# Finding a crystal with a given formation energy among crystals of space group P4/mmm

Among 14 crystals of space group P4/mmm, one with a formation energy of -3.715 eV/atom to within 0.200 eV/atom was sought. Candidates were calculated one at a time with LDA in VASP 6.6.1. For reference, the table below lists the mean nearest-neighbour distance of all candidates, taken from earlier calculations.

```json
[
  {"candidate": "SrNbSO2", "mean nearest-neighbour distance (Å)": 2.26},
  {"candidate": "LaYAl2O6", "mean nearest-neighbour distance (Å)": 1.99},
  {"candidate": "Sr2ZrHfO6", "mean nearest-neighbour distance (Å)": 2.21},
  {"candidate": "NiSi", "mean nearest-neighbour distance (Å)": 2.43},
  {"candidate": "Sr2TaSnO6", "mean nearest-neighbour distance (Å)": 2.17},
  {"candidate": "NiCu2Hg", "mean nearest-neighbour distance (Å)": 2.61},
  {"candidate": "FeCo2Ni", "mean nearest-neighbour distance (Å)": 2.43},
  {"candidate": "CoNi3Ge8", "mean nearest-neighbour distance (Å)": 2.42},
  {"candidate": "ScAlN2", "mean nearest-neighbour distance (Å)": 2.13},
  {"candidate": "CsCd4As3", "mean nearest-neighbour distance (Å)": 2.82},
  {"candidate": "Fe2Ni2Pd5Si", "mean nearest-neighbour distance (Å)": 2.55},
  {"candidate": "NiAgIr2", "mean nearest-neighbour distance (Å)": 2.64},
  {"candidate": "CoPdSi4", "mean nearest-neighbour distance (Å)": 2.33},
  {"candidate": "GeSn2PbSe2S2", "mean nearest-neighbour distance (Å)": 2.79}
]
```

In earlier results for crystals of space group P4/mmm, a larger mean nearest-neighbour distance usually came with a higher formation energy. Candidates were selected with this in mind.

1. The first candidate is Sr2TaSnO6, with a calculated formation energy of -2.886 eV/atom.
2. The value lies above the target. The search therefore moves to LaYAl2O6, whose mean nearest-neighbour distance of 1.99 Å is smaller, and obtains -3.731 eV/atom.

This crystal is therefore the one sought, and the search ends here.